**Which of the films with (010) faces has the wanted surface energy?**

Among 10 films with (010) faces, the one with a surface energy of 0.5 J/m² is to be found, to within 0.1 J/m². The candidates are calculated one at a time in SevenNet with SevenNet-0+D3(BJ). From earlier calculations, the mean nearest-neighbour distance is already available for every candidate. These values are shown below.

```
candidate         crystal structure    film  mean nearest-neighbour distance (Å)
Ta2O5(010)                     Cmmm  13.0 Å                                 1.94
Mg3Zn2O5(010)                  Immm   8.6 Å                                 2.10
Sc2GaN3(010)                   Immm   6.7 Å                                 2.17
TiSiO4(010)                    Cmmm   9.5 Å                                 1.82
CsPbBr3(010)                   Pnma   9.1 Å                                 3.01
GaIn4Sb3As2(010)                 Cm   4.4 Å                                 2.65
Si2CN4(010)                  P2_1/m   5.5 Å                                 1.49
HfO2(010)                    P2_1/c   5.2 Å                                 1.98
BaSeS(010)                       Cc   4.9 Å                                 2.54
Sr2ZnBiP(010)                P2_1/m   6.7 Å                                 2.65
```

The choice of candidates can be guided by earlier results for films with (010) faces. In those, the surface energy was mostly lower when the mean nearest-neighbour distance was larger. The search is started with TiSiO4(010). Its surface energy comes out as 1.4 J/m². A larger mean nearest-neighbour distance should bring the value down, so BaSeS(010) is chosen, with 2.54 Å. Its result is 0.5 J/m². This crystal is therefore the one that was looked for, and the search is complete.